Screening crystals of four elements for a prescribed effective electron mass

Among 10 crystals of four elements, we look for one with an effective electron mass of 0.585 mₑ within 0.020 mₑ. The effective electron mass is calculated for one candidate at a time with LDA in VASP. The crystal structures had been relaxed beforehand with a different method, PBE. The table below gives the band gap of each candidate. All values come from earlier calculations.

```
candidate            band gap (eV)
KNaH2S2 (Pm)                 2.562
CsTlSnF6 (P3m1)              4.755
ZrHfTi2O8 (P2)               2.665
Ba4Zr5PbO15 (Cmmm)           3.120
BaCdSeO (Cmcm)               0.858
BaZr2PbO6 (Amm2)             3.316
Sr4ZrTi3O12 (Im-3m)          1.944
SiGe4SnN8 (P1)               1.350
Ag4GeCS6 (Cm)                0.573
CaZr2SnO6 (Pmm2)             2.820
```

Earlier results for crystals of four elements show that those with a larger band gap mostly have a larger effective electron mass. This guides the choice among the candidates.

Candidate 1 is CsTlSnF6. Its effective electron mass is 1.436 mₑ.

The result is above the target. A smaller band gap is chosen next: Sr4ZrTi3O12, with 1.944 eV, which gives 0.571 mₑ.

This value is within the tolerance. The search ends with this crystal, after two runs.